Which of 11 crystals of space group P1 that contain phosphorus has a formation energy of -0.3530 eV/atom, within 0.0300 eV/atom? I calculate the formation energy with PBE in the unnamed plane-wave code, one candidate at a time. For each candidate I already have the mean atomic mass, shown in the table below.

```
candidate      mean atomic mass (u)
In4AsPO10                        45
Ga7Sb3As3P                       79
AlGa4Sb3AsP                      78
Al7Sb3As3P                       58
Al2In4SbAs3P2                    77
AlIn5SbAs3P2                     84
Al5InSbAs3P2                     55
Mg2Zn2Si4P3N5                    28
Al3In3Sb2AsP3                    70
Nb4AsP3                          67
Al2In4As5P                       77
```

I choose the candidates using a trend from earlier results: among crystals of space group P1 that contain phosphorus, the formation energy is mostly higher where the mean atomic mass is higher.

1. My first calculation is for Ga7Sb3As3P, which gives -0.2538 eV/atom.
2. The result is above the target. I therefore choose Al2In4As5P, with a lower mean atomic mass of 77 u, and get -0.3239 eV/atom.

So this crystal is the one I wanted, and I stop here.